The band gap of Cu3AsS4 (Pmn2_1) is to be brought to 1.66 eV (tolerance 0.01 eV) by varying the biaxial strain in the (001) plane. Each run uses PBEsol0 in VASP 6.6.1. All structures had been relaxed with r2SCAN prior to the calculations. Runs can be set up at -1.6, -0.8, 0, +0.8 and +1.6 %. Intermediate settings are not possible.

The first calculation, at 0 %, yields 1.71 eV. Above target. To find the direction, a second run at -1.6 %: 1.80 eV.

Straight-line estimate: +0.89 %. Next run at the nearest available setting, +0.8 %. Result 1.66 eV. That meets the target 1.66 eV within tolerance. Search stopped after three runs.